Search over 11 films that contain silicon. Target work function: 4.271 eV within 0.050 eV. Each candidate is a separate r2SCAN calculation in the unnamed plane-wave code. Known mean nearest-neighbour distances from earlier calculations, listed by candidate:

| candidate | crystal structure | film | mean nearest-neighbour distance (Å) |
|---|---|---|---|
| HfTiMo2Si4(100) | C2/m | 18.8 Å | 2.496 |
| LaCu2Si2(100) | I4/mmm | 6.2 Å | 2.522 |
| TiNbSiGe(010) | Cm | 3.6 Å | 2.536 |
| Th2SiGe(010) | – | 12 Å, Th at the surface | 2.846 |
| HfCoNiSi2(100) | I-4m2 | 3.7 Å | 2.233 |
| ThPd2Si2(100) | I4/mmm | 10.4 Å | 2.556 |
| BaPt4Si4(001) | I4/m | 6.9 Å | 2.473 |
| NiSi(001) | Pmmn | 9.4 Å | 2.336 |
| CoNiSi2(001) | P2_1 | 17.9 Å | 2.298 |
| SrSi2(001) | P4_332 | 6.5 Å | 2.625 |
| Zr2Ta10Si3(101) | – | 10 Å, Zr at the surface | 2.596 |

Guide for this search: among films that contain silicon, those with a larger mean nearest-neighbour distance mostly have a smaller work function. This comes from earlier results.

1. The first candidate is HfTiMo2Si4(100). Its work function comes out as 3.899 eV.
2. The result is below the target. NiSi(001) has a smaller mean nearest-neighbour distance (2.336 Å) and is tried next. It gives 4.614 eV.
3. By a straight line through the last two points, the target lies at a mean nearest-neighbour distance of about 2.413 Å. The next pick is BaPt4Si4(001) (2.473 Å), which gives 4.079 eV.

Search closed with no hit. Lower bound on mean nearest-neighbour distance: 2.336 Å. Upper bound: 2.473 Å. Both come from the results so far and the rule behind the search. The untried candidates all lie outside these bounds. Nearest result: BaPt4Si4(001), 4.079 eV.